Task: find the pressure at which the lattice parameter a of SiC (zinc blende) reaches 4.2648 Å, within 0.0040 Å. Calculations use Tersoff in LAMMPS 22 Jul 2025. Calculations are restricted to the settings 0, 5, 10 and 15 GPa.

A first run at 5 GPa gives a value of 4.2904 Å. The result so far is too high, and pressure usually shortens the lattice parameters. On that basis the search continues with 10 GPa, which returns 4.2623 Å.

This agrees with the target within tolerance, which ends the search. From the runs, the setting for exactly 4.2648 Å is estimated by interpolation at about 9.56 GPa.